Minimum direct gap of LaYAl2O6 (I-42m) as a function of biaxial strain in the (001) plane

Using VASP with r2SCAN, runs for LaYAl2O6 (I-42m) at different values of biaxial strain in the (001) plane are made until the minimum direct gap comes within 0.02 eV of 4.00 eV. Structures were relaxed beforehand with PBE. Only -3, -2, -1 and 0 % are available as settings for the runs.

Run 1, at 0 %, comes out at 4.20 eV. With the starting run at the edge of the range and its value too high, all remaining candidates lie on one side. Result for -2 %: 4.00 eV. This meets the tolerance. Search finished.